## Matching the mean nearest-neighbour distance of CdS (wurtzite) to a target by changing the biaxial strain in the (11-20) plane

At which biaxial strain in the (11-20) plane does the mean nearest-neighbour distance of CdS (wurtzite) reach 2.5282 Å, within 0.0005 Å? We answer this with PBEsol calculations in Quantum ESPRESSO. Only the settings 0, +0.5, +1 and +1.5 % can be used.

A first calculation at 0 % yields 2.5252 Å. The value so far is too low. Since stretching a crystal usually moves its atoms apart, the next setting is +0.5 %. It gives 2.5281 Å. This value is within the tolerance of the target. The search took two runs in total.